# A search through crystals of two elements for a specific band gap

Out of 8 crystals of two elements, the goal is one with a band gap of 4.013 eV, within 0.200 eV. Candidates are calculated one after another with RPBE in SIESTA. Before these calculations, the structures had been relaxed with a different method, PBEsol.

For each candidate the mean atomic mass is already available:

| candidate | structure | mean atomic mass (u) |
|---|---|---|
| TaMn | Cmmm | 117.94 |
| Si3N4 | I-43d | 20.04 |
| Nb2O5 | C2/m | 37.97 |
| FeCo | Cmmm | 57.39 |
| MgS | P6_3mc | 28.18 |
| FeRu3 | P6_3/mmc | 89.76 |
| VMn2 | CdI2 type | 53.61 |
| BN | zinc blende | 12.41 |

Earlier results for crystals of two elements show that those with a higher mean atomic mass mostly have a smaller band gap. That is a useful guide when choosing the next candidate.

First up is VMn2, with a band gap of 0.000 eV. That is too low, so the next candidate should have a lower mean atomic mass: BN, with 12.41 u. It gives 4.690 eV. A straight line through the last two results puts the target at a mean atomic mass of about 18.36 u. Of the remaining candidates, Si3N4 comes nearest (20.04 u), and it gives 4.108 eV. So this crystal is the one, found after three runs.